Among 13 crystals that contain bismuth, we seek one with a band gap of 1.876 eV (within 0.040 eV). Candidates are calculated singly, with rev-vdW-DF2 in VASP, until one meets this. The table below lists the formation energy of each candidate, taken from earlier calculations.

| candidate | structure | formation energy (eV/atom) |
|---|---|---|
| ScGe2BiS5 | P3m1 | -0.83 |
| Ga2BiBr | P-6m2 | -0.21 |
| MoBiI | P-6m2 | 0.28 |
| GeSnBi4Se8 | C2/m | -0.38 |
| VSnBiTe4 | R3m | -0.19 |
| BiSbTeSeS | Cm | -0.28 |
| PbBi2Te2S2 | R3m | -0.12 |
| BiSbS4 | Cm | -0.38 |
| GeBi3SbS7 | P3m1 | -0.42 |
| Ge2Bi2Se5 | P-3m1 | -0.32 |
| GeBiSbS4 | Cm | -0.37 |
| InGe2BiTe5 | P-3m1 | -0.16 |
| Ba2TaBiO6 | Pmm2 | -2.65 |

Within crystals that contain bismuth, earlier calculations suggest that a higher formation energy usually comes with a smaller band gap. That tendency guides which candidate is tried next.

The first candidate is Ge2Bi2Se5, whose band gap comes out as 0.303 eV. The result is below the target. We therefore move to a lower formation energy and take ScGe2BiS5 (-0.83 eV/atom), which gives 0.860 eV. Since the value falls short of the target, the next candidate should have a lower formation energy. This is Ba2TaBiO6, at -2.65 eV/atom, which yields 1.893 eV. This is the crystal that was sought, so the search stops after three runs.